Which of 9 crystals that contain zinc has a density of 5.09 g/cm³, within 0.06 g/cm³? The density is calculated with MACE-MPA-0 in MACE, one candidate at a time.

The mean atomic mass of each candidate is already known and is listed below.

```
candidate     structure  mean atomic mass (u)
ZnGa4CdO8         F-43m                  41.8
SrMgZnN2           P2/c                  41.1
MgZr2ZnO6            R3                  36.8
ZnAu2O4        I4_1/amd                  74.8
Eu2ZnAl3           R-3m                  75.0
ZnSn4Te5         I4/mmm                 117.8
MgZn2SnO4            Cm                  42.2
Zn5CdS6             R3m                  52.6
Zn3Cd2Te3Se2        R3m                  96.2
```

Among crystals that contain zinc, a higher mean atomic mass has mostly gone with a higher density in earlier results. That is used here to pick candidates.

1. For the first candidate, SrMgZnN2, the calculated density is 4.82 g/cm³.
2. Since the value falls short, we turn to MgZn2SnO4, with a higher mean atomic mass of 42.2 u. The result is 5.10 g/cm³.

This is the crystal we were looking for, found after two runs.